We require the biaxial strain in the (001) plane that brings the strain normal to the plane of LiI (rock salt) to 2.68 % (tolerance 0.20 %). Runs were made with the chgnet package at the CHGNet 0.3.0+D3(BJ) level. Runs are limited to -1.5, -0.75, +0.75 and +1.5 %, and no intermediate settings are available.

We began at +0.75 %, which gives -0.46 %.

The value so far is too low. Since a crystal that is stretched in a plane usually gets thinner across it, the next setting is -1.5 %, on the side this indicates. It gives 2.63 %.

The value falls within tolerance, which concludes the search after two runs.